This page records a search for the biaxial strain in the (0001) plane that brings the band gap of BN (P6_3/mmc) to 4.01 eV (tolerance 0.01 eV), using rev-vdW-DF2 as implemented in Quantum ESPRESSO. Only the following settings can be computed: -2.4, -1.2, 0, +1.2 and +2.4 %.

At 0 %, the initial calculation yields 4.13 eV.

The value is too high. To establish which way to move, a further run is made at +2.4 %, with the result 4.01 eV. This agrees with the target of 4.01 eV within the tolerance, and the search ends after two runs.